For ZnTe (wurtzite), the pressure is varied until the volume per atom is 27.78 Å³ within 0.20 Å³. All runs use Stillinger-Weber in LAMMPS. Runs are possible only at the following settings: 0, 2, 4 and 6 GPa.

Starting at 4 GPa gives 26.61 Å³. The current value is too low. It is known that pressure lowers the volume per atom. The next setting is therefore 0 GPa, giving 28.39 Å³. By a straight line through the last two runs, the target lies near 1.4 GPa. At 2 GPa, the nearest available setting, the result is 27.38 Å³. The search ends without a match. The results for 0 GPa and 2 GPa, which are neighbours, bracket 27.78 Å³, yet both fall outside the tolerance. The closest is 2 GPa at 27.38 Å³, and linear interpolation puts the target near 1.2 GPa.